Using SIESTA 5.4.2 with PW91, I searched for the pressure at which the minimum direct gap of HfTiSiSnO8 (I-4m2) comes to 2.90 eV, within 0.02 eV. The crystal structures were relaxed with PBEsol beforehand. The runs are limited to the following settings: 0, 4, 8, 12 and 16 GPa.

At 0 GPa the result is 2.79 eV.

The value from the first run is too low, and that run used the end setting of the range. So the only settings worth trying are on the opposite side. With 8 GPa the result is 2.98 eV.

The last two runs, joined by a straight line, hit the target at roughly 4.6 GPa. 4 GPa is the nearest setting I can use, and it gives 2.89 eV.

Good enough. The search ends here, after three runs in total.